## Which strain along [1-100] under uniaxial stress gives V3B3N8 (P-6) the volume per atom we want?

The goal is to find the strain along [1-100] under uniaxial stress that brings the volume per atom of V3B3N8 (P-6) to 9.560 Å³, with a tolerance of 0.008 Å³. Each run is a PET-MAD-S 1.6 calculation in UPET. The settings you can choose from are -4.5, -3, -1.5 and 0 %, and nothing in between can be run.

We start at 0 % and get 9.615 Å³.

We move to -1.5 %, since the value so far is too high and stretching a crystal usually gives it more volume. This run gives 9.563 Å³. This is within the tolerance, so the search ends here.